PBEsol calculations in Quantum ESPRESSO locate the pressure that gives Sr2ZrPbO6 (P4/mmm) a band gap of 0.827 eV, within 0.008 eV. The setup permits calculations at 0, 1.5, 3 and 4.5 GPa and at no other settings.

A first calculation at 0 GPa returns 0.772 eV.

The first run takes the outermost setting and undershoots the target. With settings available on one side only, 1.5 GPa comes next and produces 0.829 eV. That result meets the tolerance, and the search ends after two runs.